At which pressure does the volume per atom of W2Te3Se (P3m1) reach 22.32 Å³, to within 0.10 Å³? We answer this with PBE+D3(BJ) calculations in the unnamed plane-wave code. Keep in mind that runs can be done only at 0, 2, 4 and 6 GPa.

At 0 GPa, the first result is 23.10 Å³.

The value so far is too high. Since pressure lowers the volume per atom, the next run uses 4 GPa, which gives 21.68 Å³.

A linear estimate from the last two runs puts the target near 2.2 GPa. We run at 2 GPa, the closest setting available, and get 22.29 Å³.

That is within the tolerance, which ends the search after three runs.